Calculations with PBEsol, performed in GPAW, are used to find the biaxial strain in its plane that brings the mean nearest-neighbour distance of InSbTe3 (single layer) to 2.9601 Å within 0.0010 Å. The set of settings for which runs are possible is limited to 0, +0.8, +1.6 and +3.2 %.

At +1.6 %, a value of 2.9664 Å is obtained. It is known that stretching a crystal usually moves its atoms apart. With the value so far too high, +0.8 % was therefore calculated next, giving 2.9599 Å. The target value, 2.9601 Å, is thus reached within the tolerance, and the search was stopped. An interpolation between the runs places the exact value of 2.9601 Å at about +0.825 %.